At what share of Si replaced by Ge does the lattice parameter c of Si2N2O (Cmc2_1) reach 5.0303 Å, within 0.0100 Å? We answer this with MACE-MPA-0 calculations in MACE. Calculations can only be run at the following settings: 0, 25, 50, 75 and 100 %.

Starting at 25 %, we obtain 4.9646 Å. The value lies below the target, so a second point at 50 % was calculated to fix the direction. It gives 5.0287 Å. That falls within the tolerance, which ends the search after two runs.